The aim was to find the biaxial strain in the (001) plane for which the minimum direct gap of MgZn2CdS4 (I-42m) equals 1.953 eV to within 0.010 eV. To this end, PBEsol calculations were run with GPAW. Calculations can be performed only at the following settings: 0, +0.75, +1.5 and +2.25 %.

The search was started at 0 %. The result was 1.989 eV. A value above the target was obtained in the first run, which used a setting at one end of the range. The search is therefore continued on the one remaining side, with +0.75 %. The result is 1.984 eV.

Although the change was in the right direction, it was insufficient. A run at +1.5 %, further on, yielded 1.935 eV. No setting is found that meets the tolerance. The results for the neighbouring settings +0.75 % and +1.5 % enclose the target of 1.953 eV without reaching it closely enough. The best result, 1.935 eV, is recorded for +1.5 %. Linear interpolation gives about +1.22 % as the point where the target would be met.